At which share of Te replaced by S does ZnCd2Te3 (C2) attain a lattice parameter c of 8.464 Å, to within 0.050 Å? This was determined from LDA calculations performed with SIESTA. Calculations are available only at the following settings: 0, 16.7, 50, 83.3 and 100 %.

The search started at 16.7 % with a result of 8.787 Å. The result is too high. Because one run does not reveal the trend, a further calculation at 50 % was carried out, giving 8.453 Å. The result is within the tolerance, so no further runs were required. Interpolation between the calculated points places the exact value of 8.464 Å near 48.9 %.